## Finding a crystal with a chosen minimum direct gap among crystals of space group R3m

Using r2SCAN in VASP, we calculate the minimum direct gap of 9 crystals of space group R3m one after the other until one of them comes within 0.100 eV of 0.406 eV. All structures used here were first relaxed with rev-vdW-DF2. Below are the candidates together with their known mean atomic mass.

```
candidate   mean atomic mass (u)
SnBiSbTe4                  137.1
ZnSnS2                      62.1
GeSb2Te3S                  104.4
GeBiSbTe4                  130.5
GeSb2Te2S2                  90.8
NbPb3PO8                    67.2
ScInAsCl                    67.5
VPb3PO8                     64.0
TaPb3PO8                    74.0
```

In crystals of space group R3m, as earlier results show, the minimum direct gap mostly decreases as the mean atomic mass becomes higher. This served as our guide in the search.

1. The search begins with TaPb3PO8. Its minimum direct gap is 3.329 eV.
2. Since the value is too high, the next choice is SnBiSbTe4, with a higher mean atomic mass of 137.1 u. Its result is 0.419 eV.

This is within the tolerance of the target value, so this crystal is the one we wanted and no further candidates need to be checked.